# Finding the strain along [0001] under uniaxial stress that gives Lu (hcp) a target c-axis phonon-limited resistivity at 300 K

The aim is to find the strain along [0001] under uniaxial stress that brings the c-axis phonon-limited resistivity at 300 K of Lu (hcp) to 29.62 μΩ cm, with a tolerance of 0.50 μΩ cm. Runs were done with r2SCAN in the unnamed plane-wave code. Calculations can be carried out at -2, -1, 0, +1 and +2 % only.

At 0 %, a value of 32.01 μΩ cm is obtained. Because the value lies above the target and the direction is unknown after one run, a run at −2 % followed. It gives 27.99 μΩ cm. A linear estimate from the last two runs puts the target at about −1.2 %. The closest setting available, −1 %, was used and gives 29.86 μΩ cm. The result is close enough to the target of 29.62 μΩ cm, and three runs were needed in total.